The question addressed here is which pressure yields a mean nearest-neighbour distance of 2.000 Å for NbWO4 (Cmmm), within 0.001 Å. It is answered by PBE calculations in VASP. Runs are possible at 0, 2, 4 and 6 GPa only, and no other settings were considered.

A first run at 0 GPa gives 2.009 Å.

It is known that pressure usually brings the atoms closer together. With the value so far too high, 4 GPa was therefore calculated next, giving 1.998 Å.

With the target between the values obtained at 0 GPa and 4 GPa, the next run is placed at 2 GPa and gives 2.004 Å.

The results for 2 GPa and 4 GPa, two adjacent settings, lie on either side of 2.000 Å, and both lie outside the tolerance. 4 GPa gives the closest value, 1.998 Å. A linear estimate between the two results places the target at about 3.3 GPa.